For YC2 (I4/mmm) I look for the pressure that brings the density to 4.87 g/cm³, give or take 0.02 g/cm³, using SevenNet-0 in SevenNet 0.13.0. My calculations are restricted to 0, 3, 6 and 12 GPa, so the answer has to come from those runs.

At 0 GPa the first run gives 4.44 g/cm³.

The last result is too low, and pressure raises the density. I therefore chose 6 GPa as the next setting. Result: 4.67 g/cm³.

The linear estimate from the last two runs is about 11.2 GPa. Nearest setting available: 12 GPa. Result: 4.87 g/cm³.

This is close enough to 4.87 g/cm³, and the search ends.